In this exercise, the estimated Vickers hardness of 10 crystals that contain indium is calculated one at a time with PET-OMat-S in UPET until one comes within 0.3 GPa of 3.2 GPa. From earlier calculations, the volume per atom is already known for each candidate:

| candidate | volume per atom (Å³) |
|---|---|
| AlGa2In3N6 (Cm) | 13.566 |
| GaInB6Sb8 (Amm2) | 21.439 |
| Ga3In2Sb3As2 (Cm) | 29.791 |
| Al3GaIn4As8 (I-4m2) | 26.443 |
| GaIn3As2N2 (Pm) | 20.720 |
| Ga3InAs2N2 (Pm) | 18.173 |
| Al4In2As3P3 (P3m1) | 23.957 |
| Al2GaIn3N6 (P3m1) | 13.470 |
| In4As2PN (Cm) | 24.945 |
| Ga3In4Sb7 (R3m) | 33.773 |

Among crystals that contain indium, earlier results show that a larger volume per atom mostly goes with a lower estimated Vickers hardness. We use this to choose the next candidate. The first candidate is Al3GaIn4As8, with an estimated Vickers hardness of 4.7 GPa. Too high. A larger volume per atom is needed, so Ga3In2Sb3As2 (29.791 Å³) is next, giving 3.9 GPa. Drawing a straight line through the last two results gives a volume per atom of about 32.721 Å³. The closest remaining candidate is Ga3In4Sb7, at 33.773 Å³, which gives 3.0 GPa. That is within the tolerance, so this crystal is the answer, found after three runs.